TiRu (CsCl type): adjusting the biaxial strain in the (110) plane to match a given density

We want the biaxial strain in the (110) plane that brings the density of TiRu (CsCl type) to 8.13 g/cm³, with a tolerance of 0.01 g/cm³. To find it, we run calculations with PBE in CP2K 2026.2 at several settings. Keep in mind that results can be obtained for 0, +1, +2 and +3 % only, so those are the settings we can check.

At +2 %, the first calculation gives 8.22 g/cm³. With the result too high, we use a piece of physics: stretching a crystal usually lowers its density. That puts the next setting at +3 %, and the calculation gives 8.13 g/cm³. This meets the target of 8.13 g/cm³ within the tolerance, which took two runs in all.